The search covers 11 crystals of space group Cm, with a band gap of 0.52 eV, within 0.10 eV, as the aim. One candidate at a time is calculated with PBE in VASP 6.6.1. The table gives the known mean atomic mass of each candidate.

\begin{tabular}{lr}
\hline
candidate & mean atomic mass (u) \\
\hline
Mg2Zn2SiGeO8 & 29.1 \\
Sc3AlInN5 & 34.7 \\
W3Si5Ge & 85.0 \\
Al4Pt2Ir & 98.6 \\
W4Si5C3 & 76.0 \\
Y2Al3BN6 & 29.5 \\
InP2N3 & 36.5 \\
CuAg2TeS3Cl & 67.3 \\
KScAl2Au2 & 88.7 \\
K4P3Cl3 & 35.6 \\
Sc2SiSnO7 & 31.7 \\
\hline
\end{tabular}

Since earlier results for crystals of space group Cm mostly pair a higher mean atomic mass with a smaller band gap, the search is steered accordingly.

The calculation for W3Si5Ge, taken first, yields 0.00 eV.

This result is too low, so a crystal with a lower mean atomic mass is taken next: W4Si5C3, with a mean atomic mass of 76.0 u. It gives 0.00 eV.

The result is too low, which points to a lower mean atomic mass. The next candidate is therefore InP2N3, with a mean atomic mass of 36.5 u, and it gives 0.53 eV.

This crystal is therefore the one sought, found after three runs.